## Matching a wanted mean nearest-neighbour distance within a set of crystals that contain antimony

The task is to find a crystal with a mean nearest-neighbour distance of 2.671 Å, within 0.020 Å. There are 14 crystals that contain antimony to choose from. We calculate them one by one with PBE+D3 in VASP 6.6.1. The mean atomic mass is already known for every candidate. The table lists it.

| candidate | structure | mean atomic mass (u) |
|---|---|---|
| LiSbS2 | R-3m | 48.2 |
| In3SbAsP | P3m1 | 95.4 |
| LiSbTe2 | R-3m | 96.0 |
| Bi3Sb | Pm | 187.2 |
| Sb2TeSe2 | R3m | 105.8 |
| SbO2 | I4_1/amd | 51.3 |
| In3SbAs2 | I-4m2 | 102.7 |
| Al3SbAs2 | I-4m2 | 58.8 |
| Cu6SnSb | Pmm2 | 77.7 |
| BiSb | P2_1/m | 165.4 |
| AlIn2SbAs2 | Imm2 | 88.0 |
| K3SbS4 | Cmc2_1 | 45.9 |
| Sb2Se3 | Pnma | 96.1 |
| Al2GaInSb4 | R3m | 90.7 |

Earlier results hold a useful hint for crystals that contain antimony. Those with a higher mean atomic mass tend to have a larger mean nearest-neighbour distance. So the mean atomic mass guides the search.

We begin with BiSb and obtain 2.986 Å. The result is too high. A crystal with a lower mean atomic mass should help. We choose Sb2TeSe2, at 105.8 u, and get 2.922 Å. Too high. We need a lower mean atomic mass, so we take Al3SbAs2 (58.8 u). It gives 2.518 Å. The straight line through the last two results reaches the target at a mean atomic mass of about 76.6 u, and Cu6SnSb (77.7 u) is closest among those left. It gives 2.614 Å. Linear estimate puts the mean atomic mass at about 88.9 u, so AlIn2SbAs2 (88.0 u) is next. It gives 2.617 Å. The value is below the target. Next comes Sb2Se3, whose mean atomic mass is higher at 96.1 u. The result is 2.685 Å. This crystal meets the target of 2.671 Å. The search ends after six runs.